Finding which of the crystals that contain lutetium reach a wanted effective electron mass

This section asks which of 13 crystals that contain lutetium reaches an effective electron mass of 0.238 mₑ, to within 0.040 mₑ. Candidates are calculated one by one with LDA in VASP 6.6.1.

For each candidate, the band gap is available from earlier calculations. The table that follows gives these values.

```
candidate     structure  band gap (eV)
LaLuAl2O6         P-3m1            3.6
Lu2CdS4          spinel            0.8
Lu2GaBiO6         P-6m2            1.3
LaLuO3             P3m1            4.1
LuSc2BiO6        P4/mmm            1.3
LuAlO3              R-3            4.8
LaLu2YO6          P-3m1            3.2
Lu2GaInO6         P-3m1            1.6
LuScAl2O6         P-3m1            4.1
LuScTa2O8         I-4m2            3.9
Lu2ScAlO6         P-6m2            3.0
LuY2ScTa4O16         C2            3.8
LuZn3As2P         P-6m2            0.6
```

Earlier results for crystals that contain lutetium show that those with a larger band gap mostly have a larger effective electron mass. This guides the choice of candidates.

The search starts with Lu2GaBiO6, which gives 0.633 mₑ. Since the result is too high, LuZn3As2P is chosen next for its smaller band gap of 0.6 eV. It yields 0.094 mₑ. Line through the last two results: band gap ≈ 0.8 eV. Nearest candidate left is Lu2CdS4 at 0.8 eV. It gives 0.202 mₑ. The target was 0.238 mₑ, and this result lies within the tolerance. This crystal is therefore the one that was sought.